This search varies the biaxial strain in the (0001) plane for AlCuO2 (P6_3/mmc). The target is a density of 5.043 g/cm³, give or take 0.020 g/cm³. The calculations use PBEsol+D3(BJ) in the unnamed plane-wave code. We can run at -1.2, 0, +1.2 and +2.4 %. No other settings are possible.

First run: at 0 %, the value is 5.246 g/cm³.

The current value is too high. The next setting follows from physics, because stretching a crystal usually lowers its density. We choose +2.4 %. It yields 5.043 g/cm³.

This result meets the target. The search stops after two runs.